### Finding a crystal with a set minimum direct gap among crystals that contain nitrogen

Which of 14 crystals that contain nitrogen has a minimum direct gap of 2.30 eV, within 0.10 eV? The minimum direct gap is calculated with HSE03 in VASP 6.6.1, one candidate at a time. Relaxation of the structures had been done earlier, with PBEsol.

For all candidates, the mean atomic mass is known in advance:

| candidate | structure | mean atomic mass (u) |
|---|---|---|
| ScInN2 | P3m1 | 46.95 |
| Ti2N2O | Cmc2_1 | 27.95 |
| ScAlN2 | P3m1 | 24.99 |
| Si2GeN4 | P2_1/m | 26.40 |
| GaBN2 | R3m | 27.14 |
| Sc2GaN3 | P-6m2 | 33.61 |
| CdN2 | Pna2_1 | 46.81 |
| YSc2In3N6 | C2/m | 50.61 |
| InAlN2 | P-4m2 | 42.45 |
| Sn3N4 | P6_3/m | 58.88 |
| Ge2N2O | Cc | 37.85 |
| YSc4InN6 | P4mm | 38.97 |
| Al2InBN4 | P3m1 | 29.45 |
| Al2InN3 | Immm | 35.13 |

Guide for the choice: in earlier results for crystals that contain nitrogen, the minimum direct gap was mostly smaller where the mean atomic mass was higher.

Al2InN3 comes first and gives 3.62 eV. The value exceeds the target, so the next candidate has a higher mean atomic mass. ScInN2, at 46.95 u, gives 2.29 eV. The crystal fits the target 2.30 eV. The search is finished.